# AlCu2Ag2 (R3m): setting the density by biaxial strain in the (0001) plane

Calculations in LAMMPS with EAM are used here. They should find the biaxial strain in the (0001) plane at which AlCu2Ag2 (R3m) reaches a density of 7.981 g/cm³, within 0.010 g/cm³. Each run must use one of the listed settings. These are -1.6, -0.8, 0, +0.8 and +1.6 %.

The search begins at 0 %, with a result of 8.109 g/cm³.

We know that stretching a crystal usually lowers its density. The current value is too high. This points to +1.6 % as the next setting. The result is 7.981 g/cm³.

Close enough. The target of 7.981 g/cm³ is reached, and the search ends after two runs.